Locating a given electron affinity among films that contain calcium

Among 9 films that contain calcium, a crystal with an electron affinity of 3.742 eV, to within 0.100 eV, was sought. Candidates were calculated one after another with PBE, using GPAW. Earlier calculations had already provided the band gap for each candidate, as shown below.

| candidate | crystal structure | film | band gap (eV) |
|---|---|---|---|
| CaZrBi2(11-20) | R-3m | 4.3 Å | 0.646 |
| Sr3Ca3Ti6Se4O14(100) | – | 8 Å, Se at the surface | 0.940 |
| CaMgH4(001) | P2_1/m | 12.0 Å | 2.770 |
| SrCaTe2(001) | – | 13 Å, Ca at the surface | 1.911 |
| CaZrO3(100) | Pnma | 5.8 Å | 3.469 |
| CaGaGeH(11-20) | P3m1 | 4.2 Å | 0.558 |
| CaHfPN(11-20) | R3m | 3.5 Å | 1.884 |
| CaV2O6(110) | C2/m | 6.9 Å | 2.848 |
| CaZn2As2(11-20) | P-3m1 | 4.2 Å | 1.501 |

Earlier results for films that contain calcium showed that those with a larger band gap mostly had a smaller electron affinity, and this guided the choice of candidates.

Starting with SrCaTe2(001), the calculation gave 3.019 eV.

Being too low, the result led to the choice of CaZn2As2(11-20), a crystal with a smaller band gap of 1.501 eV, which yielded 3.144 eV.

As the value fell short of the target, the next candidate was CaZrBi2(11-20), whose band gap was smaller at 0.646 eV. The result was 3.693 eV.

This crystal matched the target of 3.742 eV, and the search ended after three runs.